Using VASP with PBE, the density is calculated for one candidate at a time, to find which of 12 crystals of space group I4/mmm has a value of 3.30 g/cm³, within 0.20 g/cm³. The table below lists the known mean atomic mass for each of the candidates.

```
candidate	mean atomic mass (u)
WF3	60.2
In2BAs3	77.5
Na3TlCl4	51.9
Ga2Te2S	85.3
BP3	25.9
RbAl4H5	19.8
MgZr2Au2	120.1
Hf2H5	51.7
Al2Te	60.5
TaSi3	66.3
Zr3F2	62.3
ZnBe2Te2O	59.1
```

For crystals of space group I4/mmm, previous calculations suggest that a higher mean atomic mass usually goes together with a higher density. The search made use of this trend.

1. The first candidate is Al2Te, and its density comes out as 4.71 g/cm³.
2. The result lies above the target, so Hf2H5 is tried next, as its mean atomic mass is lower (51.7 u). It gives 8.28 g/cm³.
3. The result for Hf2H5 moved away from the target, against the rule of thumb, so the mean atomic mass is not all that counts. The search goes on from here. Since the result is above the target, a crystal with a lower mean atomic mass is chosen next. This is RbAl4H5, whose mean atomic mass is 19.8 u, and it gives 1.90 g/cm³.
4. A linear estimate points to a mean atomic mass of about 26.8 u. Among the remaining crystals, BP3 is closest (25.9 u). For it, 3.21 g/cm³ is found.

This result is close enough to the target of 3.30 g/cm³, so the search ends with this crystal after four runs.